# A search of crystals of space group Ima2 for a given band gap

The question to be answered is which of 10 crystals of space group Ima2 has a band gap of 7.82 eV, within 0.06 eV. The band gap is calculated for one candidate at a time with r2SCAN in VASP 6.6.1. The calculations were performed on structures previously relaxed with PBEsol. Values of mean atomic mass, already available for all candidates, are listed here.

| candidate | mean atomic mass (u) |
|---|---|
| Ga2TeSe | 86.5 |
| FeNiB | 41.8 |
| FeGePb | 111.9 |
| NbAgSO2 | 53.0 |
| GeSnN2 | 54.8 |
| Al2AsP | 40.0 |
| SrTaP2Cl | 73.2 |
| GaB3SbAs3 | 56.1 |
| CO2 | 14.7 |
| FeSnPb | 127.3 |

Among crystals of space group Ima2, a higher mean atomic mass has mostly been found to go with a smaller band gap. The choice of candidates is guided accordingly. For GeSnN2, taken first, the band gap comes out as 0.80 eV. Since the result falls short of the target, the next candidate should have a lower mean atomic mass. CO2 is chosen (14.7 u), and 7.82 eV is obtained. The search is concluded here, as this crystal gives the required value.